Which of the crystals that contain bismuth comes closest to a target minimum direct gap?

Problem: among 12 crystals that contain bismuth, find one with a minimum direct gap within 0.09 eV of 0.39 eV. Method: PBEsol, in VASP, calculating one candidate after another. Before these calculations, the structures were relaxed with a different method, PBE.

The table below lists the candidates with their mean atomic mass, which is already known.

```
candidate          mean atomic mass (u)
Al3BiO6 (R3)                         39
Sr4Bi2O (I4/mmm)                    112
GaIn2BiO6 (R3)                       60
SrCuBiS3 (Cmcm)                      76
ScAl2BiO6 (R3)                       40
BaLiBi (P-62m)                      118
Tl2BiSbTe4 (C2/m)                   156
KSrHfBiO6 (F-43m)                    61
YBiO3 (P3m1)                         69
NaBiO2 (C2/c)                        66
Ca2VBiO6 (I4/m)                      44
Al5BiSb4 (I-4m2)                     83
```

Among crystals that contain bismuth, a higher mean atomic mass mostly goes with a smaller minimum direct gap, according to earlier results. This helps us choose the next candidate.

We start with Ca2VBiO6. The calculation gives 0.68 eV. We are above the target, so we move to KSrHfBiO6, with a higher mean atomic mass of 61 u. Its result is 1.24 eV. Contrary to the rule of thumb, KSrHfBiO6 takes us further from the target. Other factors besides the mean atomic mass must play a role, and we carry on. We are above the target, so we move to SrCuBiS3, with a higher mean atomic mass of 76 u. Its result is 1.50 eV. Here the guide fails, since SrCuBiS3 moved away from the target. The mean atomic mass is only part of the story, so we keep searching. Since the value is too high, we look for a higher mean atomic mass. BaLiBi, at 118 u, gives 0.45 eV. This crystal meets the requirement, and we stop here after four runs.